Here the search runs over 12 crystals that contain iodine. The aim is an effective electron mass of 0.358 mₑ, within 0.020 mₑ, and each candidate is calculated separately with PBE in SIESTA.

The table below lists the band gap of each candidate, as known from earlier calculations.

| candidate | structure | band gap (eV) |
|---|---|---|
| TlIO4 | F-43m | 1.948 |
| K4I2O | I4/mmm | 1.307 |
| Li4IBr3 | Pm-3m | 4.750 |
| KNa3I4 | Pm-3m | 3.627 |
| Cs5ICl4 | P4/mmm | 4.271 |
| CsGeI3 | P4/mbm | 0.635 |
| CsGeI2Br | Pmmm | 1.586 |
| Li4I3Br | Pm-3m | 4.300 |
| CuI | zinc blende | 1.396 |
| CsPbI3 | P4/mbm | 1.589 |
| Ba4I3ClF4 | I4mm | 4.570 |
| Cs3Rb2I3Br2 | I4/mmm | 3.817 |

Within crystals that contain iodine, earlier results show a larger band gap mostly paired with a larger effective electron mass, and this is what guides the choice here.

We begin with KNa3I4 and obtain 0.308 mₑ. The result lies below the target. We therefore turn to a crystal with a larger band gap, namely Cs3Rb2I3Br2 (3.817 eV), and obtain 0.350 mₑ. This crystal is therefore the one we were looking for.